For Cd4SeS3 (P3m1), we searched for the pressure yielding a minimum direct gap of 1.84 eV within 0.01 eV, with each run calculated at the HSE06@PBE level in GPAW. All calculations were carried out on structures that had been relaxed beforehand using PBE. Runs can be carried out only at 0, 2, 4 and 8 GPa, with no intermediate settings.

We began at 0 GPa, which yields 1.55 eV. With the first run placed at one end of the range of settings and its result too low, all remaining candidates lie on a single side. Among them, 2 GPa comes next, and it gives 1.64 eV. According to a linear estimate from the last two runs, the target is reached at about 6.4 GPa. At 8 GPa, the closest available setting, we find 1.84 eV. With this result inside the tolerance, the search stops, having taken three runs in total.

For completeness, every run discussed in this section is collected in the following table in chronological order.

```
pressure (GPa)  minimum direct gap (eV)
0                                  1.55
2                                  1.64
8                                  1.84
```